This entry searches 13 crystals of space group R3 for a band gap of 3.858 eV, allowing a deviation of 0.200 eV. Each candidate is calculated separately with revTPSS in VASP 6.6.1. Structural relaxation preceded these calculations and was carried out with PBE.

Known in advance for all candidates is the mean atomic mass, as listed here:

```
candidate   mean atomic mass (u)
Li2ZrTeO6                     33
AlGaIn2Se6                    80
Sn3PO4F3                      46
ScFe2BiO6                     46
Na2NbSbO6                     36
CoCuGe2O6                     36
InFe2BiO6                     53
AlGa3O6                       33
ScIn3O6                       49
ScAlGaInO6                    35
SiGe7                         67
Mg2ZrGeO6                     31
Li2GeTeO6                     31
```

For crystals of space group R3, previous results indicate that the band gap is mostly smaller where the mean atomic mass is higher. The choice of the next candidate is based on this trend.

For ScAlGaInO6, the first candidate, the calculation yields 3.185 eV.

This is too low, so a crystal with a lower mean atomic mass is taken next: Mg2ZrGeO6, whose mean atomic mass is 31 u. It gives 3.931 eV.

The search thus ends with this crystal, whose value matches the target of 3.858 eV within the tolerance.